I search for the strain along [0001] under uniaxial stress that gives Hf5CN4 (R-3m) a uniaxial stress of 7.12 GPa, within 0.70 GPa. The runs use PBEsol in VASP 6.6.1. The available runs cover -2, -1, +1 and +2 %, with nothing in between.

The first run, at −1 %, gives −3.83 GPa. So far the value comes out too low. I choose +1 % next because more stretching needs more tensile stress, and it gives 3.62 GPa.

Drawing a straight line through the last two results, I expect the target near +1.9 %. I run the nearest available setting, +2 %, and get 7.13 GPa. That is within the tolerance, and the search stops here.